**Crystals of space group C2/m that contain oxygen screened for a target refractive index**

This entry records the search for a crystal, among 10 crystals of space group C2/m that contain oxygen, with a refractive index of 2.05, within 0.03. The refractive index is calculated with PBEsol in the unnamed plane-wave code, one candidate at a time. Previous calculations give the following values of the minimum direct gap for the candidates.

| candidate | minimum direct gap (eV) |
|---|---|
| MgNb2O6 | 3.9 |
| Li2CO3 | 4.7 |
| V2CdO6 | 2.5 |
| CrPb2O5 | 1.9 |
| Na3Y2ScO6 | 4.5 |
| ThHf2O6 | 5.0 |
| LaNbO4 | 3.7 |
| Na2CO3 | 4.0 |
| AlGa2Cu3O6 | 1.3 |
| Y2ScCu3O6 | 2.5 |

Earlier results for crystals of space group C2/m that contain oxygen show that those with a larger minimum direct gap mostly have a lower refractive index. This trend guides the choice of the next candidate.

The search begins with Y2ScCu3O6, for which the calculated refractive index is 2.32. Too high, so LaNbO4 is tried next, with a larger minimum direct gap of 3.7 eV. Its result is 2.12. The straight line defined by the last two results meets the target at a minimum direct gap of approximately 4.1 eV. The next calculation is therefore for Na2CO3, whose minimum direct gap of 4.0 eV is the closest available, and it gives 1.54. A straight line through the last two results puts the target at a minimum direct gap of about 3.7 eV. Among the remaining candidates, MgNb2O6 comes nearest, with 3.9 eV, and it gives 2.11. The search ends here without a match. Judging by the results obtained so far and by the rule that guided the search, the crystal sought should have a minimum direct gap between 3.9 eV and 4.0 eV, yet none of the candidates not yet computed falls within that interval. The closest value found was that of MgNb2O6, at 2.11.